At which strain along [110] under uniaxial stress does the density of PdRh (P4/mmm) reach 11.777 g/cm³, within 0.007 g/cm³? This is answered here by calculations with PBE in CP2K 2026.2. For reference, the available settings are -3.6, -2.4, -1.2 and 0 %, and no others.

The first run, at −2.4 %, gives 11.823 g/cm³. It is known that stretching a crystal usually lowers its density. With the current value too high, the next setting to try is 0 %, which yields 11.754 g/cm³. A linear estimate from the last two runs puts the target near −0.8 %. The closest setting that can be used is −1.2 %, and it gives 11.791 g/cm³. The search stops here with no setting found. The target of 11.777 g/cm³ falls between the results for the neighbouring settings −1.2 % and 0 %, but both miss the tolerance. The closest result is 11.791 g/cm³, for −1.2 %. Between them, a straight line reaches the target at about −0.7 %.